Calculations with PBEsol in the unnamed plane-wave code are used to find at which biaxial strain in the plane normal to [001] the volume per atom of CaF2 (fluorite) comes to 13.69 Å³, within 0.04 Å³. Only the settings -1.45, 0, +0.62 and +2.25 % can be used.

A first calculation at 0 % yields 13.27 Å³.

The last result is too low, and stretching a crystal usually gives it more volume. The next setting is +0.62 %. It yields 13.39 Å³.

From a straight line through the last two points, the target lies at about +2.17 %. The run at +2.25 % gives 13.71 Å³.

That is close enough to 13.69 Å³. No further runs are needed.